Which of 10 crystals that contain aluminium has a band gap of 1.2 eV, within 0.1 eV? The band gap is calculated for one candidate at a time with TPSS in VASP. The structures were relaxed with PBEsol before these calculations.

The mean atomic mass of each candidate is already known:

```
candidate,structure,mean atomic mass (u)
La2AlFeO6,P4/mmm,46
AlPt,P4/mmm,111
ScAlN2,P-4m2,25
AlIn2N3,P-3m1,50
LaYAl2O6,P-3m1,38
Al5GaN6,P3m1,24
AlN,wurtzite,20
TaAl2,P6/mmm,78
V3Al2N,P4_132,37
AlGaIn2O6,R3,42
```

Earlier results on crystals that contain aluminium give a trend. Where the mean atomic mass is higher, the band gap is mostly smaller. The choice of candidate follows it. AlN goes first and gives 4.2 eV. Since this exceeds the target, the search moves to a higher mean atomic mass. TaAl2 has 78 u and gives 0.0 eV. This is below the target. A candidate with a lower mean atomic mass is needed, and AlIn2N3 (50 u) is chosen. It gives 1.2 eV. This is the crystal that was sought. The search ends.